Matching a target density within a set of crystals of four elements

Among 14 crystals of four elements, we look for a density of 5.91 g/cm³. A deviation of up to 0.20 g/cm³ is accepted. Candidates are calculated one by one with r2SCAN+D3(BJ), using VASP.

We already have the mean atomic mass for all candidates. They are listed here.

```
candidate    structure  mean atomic mass (u)
TaPtTe2S2         P2/m                 115.9
NaGaTeSe         P-6m2                  74.8
Sb2TeSeS           R3m                  96.4
BiSb3Te5Se          Cm                 129.1
HfWSe3S           P3m1                 105.2
Ta2W2TeSe7          Pm                 117.5
GaTlTeSe        P6_3mc                 120.2
WMoSe3S         P2_1/m                  91.5
TaSnSe2S2           Pm                  87.0
PdPtTe2S2           Pm                 103.5
Ga8Te3Se3S2         Pm                  77.6
Al4Ga2Sb3P3         Pm                  58.8
TiWTe2S2          P3m1                  91.8
Al3InSb2As2       Amm2                  73.6
```

For crystals of four elements, a higher mean atomic mass mostly means a higher density. We use this to choose the next candidate.

1. We calculate Al4Ga2Sb3P3 first. It gives 4.02 g/cm³.
2. Too low. We move to a higher mean atomic mass and pick TaSnSe2S2, whose mean atomic mass is 87.0 u. This gives 6.06 g/cm³.

This crystal meets the target of 5.91 g/cm³. The search ends after two runs.